The task is to find, among 11 crystals that contain tellurium, one with a minimum direct gap of 2.634 eV, give or take 0.040 eV. Candidates are calculated one by one with G0W0@r2SCAN in VASP. The crystal structures had already been relaxed with HSE06+D3 before these calculations were made. What we do know beforehand is the mean atomic mass of every candidate, as follows.

```
candidate           mean atomic mass (u)
Bi2Te2S (R-3m)                       141
In2TeSe (P-3m1)                      109
InSiTe3 (P-31m)                      105
W2TeSe2S (P3m1)                      114
Ga2TeSe (P-6m2)                       87
Ga7InTe3Se5 (P3m1)                    86
Sn4TeS7 (P3m1)                        69
Al2TeSe (P-6m2)                       65
In2TeSe (P-6m2)                      109
Bi2Te3 (R3m)                         160
Bi3SbTe4Se2 (Pm)                     142
```

Looking at earlier results for crystals that contain tellurium, a higher mean atomic mass generally comes with a smaller minimum direct gap. This trend, limited to crystals that contain tellurium, shapes the search. The search opens with Sn4TeS7, and the result is 1.822 eV. The result falls short, pointing to a crystal with a lower mean atomic mass. We take Al2TeSe, at 65 u, and obtain 2.647 eV. This crystal is the one the search set out to find.